### Finding the right share of Cd replaced by Mg for a chosen band gap in CdSe (zinc blende)

At which share of Cd replaced by Mg does the band gap of CdSe (zinc blende) reach 3.3 eV, to within 0.1 eV? Calculations with r2SCAN in the unnamed code can answer that. Not every setting is open to calculation. Runs can be carried out at 0, 33.3, 50, 83.3 and 100 % only.

At 83.3 %, the starting point, the result is 2.8 eV. This lies below the target. A second run at 50 % is needed to find the direction, and it gives 2.1 eV.

Moving that way only made things worse. On the other side, at 100 %, the value is 3.3 eV. Close enough: the search is complete.